Matching a target density of states near the Fermi level in La2Y2Si3 (P-6m2) by varying the pressure

The question here is at which pressure the density of states near the Fermi level of La2Y2Si3 (P-6m2) reaches 0.97 states/eV per atom, within 0.01 states/eV per atom. We answer it with PBE calculations in CP2K 2026.2. The available settings for this search are 0, 1.5, 3 and 4.5 GPa, so the answer has to be taken from these alone.

Starting at 1.5 GPa, we obtain 1.01 states/eV per atom. That result is too high. To see which direction lowers it, a second run is made at 3 GPa, giving 0.97 states/eV per atom. The search is therefore complete after two runs.